Finding the strain along [100] under uniaxial stress that gives Fe4Co5Ni (P4/mmm) a chosen transverse strain

The question now is at which strain along [100] under uniaxial stress the transverse strain of Fe4Co5Ni (P4/mmm) reaches -0.645 %, to within 0.100 %. I answer it with EAM calculations in LAMMPS 22 Jul 2025. The runs I have available cover -3, -1.5, +1.5 and +3 % and nothing in between.

The first run, at +3 %, gives -1.381 %. The current result is too low. I use the fact that a crystal that is stretched in one direction usually shrinks across it, so -1.5 % is the natural next step. It gives 0.668 %. From a straight line through the two latest points I estimate about +1.4 %. So I run at +1.5 %, the nearest setting available, and find -0.688 %. That is within the tolerance, so I stop here.